In this exercise, we look for the pressure at which MgSnO2 (Pm) has a minimum direct gap of 1.498 eV, to within 0.030 eV. The calculations use PBE+D3(BJ) in VASP 6.6.1. You can only run the calculation at the following settings: 0, 2.5, 5 and 7.5 GPa.

Starting at 0 GPa, we obtain 1.730 eV. Our first run sat at the end of the range of settings, and its value came out too high. Only settings on one side remain, so we try 5 GPa next, which gives 1.297 eV. A straight line through the last two runs reaches the target at about 2.7 GPa. The nearest available setting is 2.5 GPa, which gives 1.478 eV. That meets the target of 1.498 eV within the tolerance, and the search ends.